I want to find the biaxial strain in the (001) plane at which Hf2WMoO10 (Pm) has a mean nearest-neighbour distance of 1.889 Å, within 0.001 Å. For this, I run PBEsol calculations in VASP. The set of settings I can compute is fixed to -0.5, 0, +0.5 and +1 %, and no other setting can be checked.

Run 1 is at 0 %. It gives 1.886 Å.

The result so far is too low. Since stretching a crystal usually moves its atoms apart, I move to +1 %, which gives 1.892 Å.

I estimate the target at about +0.50 % with a straight line through the previous two runs. Running at +0.5 %, the nearest setting, I obtain 1.889 Å.

With 1.889 Å at +0.5 %, the target of 1.889 Å is met. I needed three runs.